# Locating the share of Sn replaced by Zr at which SnO2 (Pa-3) attains a given lattice parameter a

We seek the share of Sn replaced by Zr at which the lattice parameter a of SnO2 (Pa-3) equals 5.139 Å to within 0.002 Å. The calculations use PBEsol as implemented in VASP. Runs are limited to 0, 25, 50 and 75 %, and no intermediate settings are available.

The first run, at 75 %, gives 5.167 Å. At the extreme setting used first, the value was too high. Settings on one side are therefore the only ones left, and 50 % was tried next. It gave 5.155 Å.

A linear estimate from the last two results places the target near 17 %. We therefore run at 25 %, the closest available setting, and obtain 5.140 Å. This lies within the tolerance, and the search is complete after three runs in total.

A summary of these runs, in the order in which they were performed, is given in the following table.

| share replaced (%) | a (Å) |
|---|---|
| 75 | 5.167 |
| 50 | 5.155 |
| 25 | 5.140 |